This search aimed to find the pressure that brings the mean nearest-neighbour distance of La2Ti3Ag2O10 (I4/mmm) to 1.980 Å, within 0.001 Å. All runs used LDA in CP2K 2026.2. The possible settings were 0, 2.5, 5, 7.5 and 10 GPa, and runs were restricted to these.

At 5 GPa, the first calculation gave 1.965 Å. Because pressure usually brings the atoms closer together and the last result was too low, the next setting followed directly: 0 GPa. Its run gave 1.980 Å. That result met the target of 1.980 Å, and no further runs were made.